Worked exercise: setting the mean nearest-neighbour distance of AlGaAsP (Pmm2) through the biaxial strain in the (001) plane

The exercise asked at which biaxial strain in the (001) plane the mean nearest-neighbour distance of AlGaAsP (Pmm2) reached 2.424 Å, within 0.001 Å. Calculations with MACE-MPA-0 in MACE were used to answer it. Calculations were limited to the settings -0.5, 0, +0.5 and +1 %.

The first run, at +0.5 %, gave 2.420 Å.
At this stage the value was too low. It is known that stretching a crystal usually moves its atoms apart. The search therefore continued with +1 %, and the result was 2.424 Å.
The value was within the tolerance of the target, which ended the search.